At which share of Zr replaced by Hf does the mean nearest-neighbour distance of ZrPb2 (P2_1/m) reach 3.0708 Å, within 0.0008 Å? Calculations with PBEsol in the unnamed code answer this. Runs could be performed at 0, 25, 50, 75 and 100 % and at no other settings.

To begin with, a run at 0 % gives 3.0667 Å. With the first run placed at the extreme end of the range and its result too low, the search could only move in one direction. 25 % was therefore tried next, giving 3.0683 Å. Drawing a straight line through the last two results puts the target near 64 %, so the next run is at 75 %, the closest setting available. It gives 3.0735 Å. The last two runs, joined by a straight line, point to about 49 %. The closest available setting, 50 %, gives 3.0693 Å. The search therefore ends without a match. Its closest result is 3.0693 Å, obtained with 50 %. The target of 3.0708 Å lies between the results for 50 % and 75 %, and a straight line through them would reach it at roughly 59 %.

The runs described above are collected in the table below, in the order in which they were carried out.

| share replaced (%) | mean nearest-neighbour distance (Å) |
|---|---|
| 0 | 3.0667 |
| 25 | 3.0683 |
| 75 | 3.0735 |
| 50 | 3.0693 |